## Finding a suitable elastic constant C11 among crystals that contain tantalum

The question addressed here is which of 16 crystals that contain tantalum reaches an elastic constant C11 of 440.60 GPa, allowing a deviation of 10.00 GPa. Candidates were calculated singly with PET-OMat-S in UPET. The following table lists the mean nearest-neighbour distance of each candidate, taken from earlier calculations.

| candidate | mean nearest-neighbour distance (Å) |
|---|---|
| TaAlW2Mo4 (R-3m) | 2.73 |
| Ta4W3 (R-3m) | 2.77 |
| ScTaMn4 (P-6m2) | 2.52 |
| Zr2TaN3 (I4/mmm) | 2.24 |
| HfTaCrN3 (P3m1) | 2.15 |
| TiTaNbC3 (I4mm) | 2.18 |
| TaGaSi (P3_212) | 2.64 |
| Ta2NbCN2 (P-6m2) | 2.25 |
| TiTaRu2 (P4/mmm) | 2.69 |
| Zr2Ta2VN5 (P-6m2) | 2.21 |
| TaVB2 (R-3m) | 2.20 |
| Ta2WN3 (P-6m2) | 2.21 |
| Ta3WN4 (P-6m2) | 2.22 |
| Ta2CrMoP4 (P3m1) | 2.45 |
| TaN (P6_3/mmc) | 2.23 |
| Ta2Si3C5 (R3m) | 1.96 |

For crystals that contain tantalum, earlier results indicate that the elastic constant C11 is mostly lower where the mean nearest-neighbour distance is larger. The choice of candidates follows this tendency.

The search begins with Ta2CrMoP4, which gives 282.60 GPa. The next candidate is HfTaCrN3, selected for its smaller mean nearest-neighbour distance of 2.15 Å, since the previous value was too low. Its result is 440.48 GPa. This crystal meets the target within the tolerance and is the one sought.